In this exercise, the share of P replaced by Br is varied until the distance to the site's neighbours of AlP (zinc blende) equals 2.7304 Å within 0.0010 Å. The values are calculated with PET-OMat-S using UPET 0.3.1. Calculations are available only at the following settings: 0, 3.7, 6.25 and 12.5 %.

The calculation at 12.5 %, our starting point, gives 2.9900 Å. The first run was made at the extreme setting, and the value obtained is too high. Only settings on one side remain, so 6.25 % is taken next. It gives 2.7334 Å. Since the last step moved toward the target without reaching it, we continue to 0 %, where the result is 2.3852 Å. The results at 0 % and 6.25 % lie on either side of the target, so we choose 3.7 %, which lies between them. This gives 2.7300 Å. The result is within the tolerance, so the target of 2.7304 Å is met and no further runs are needed.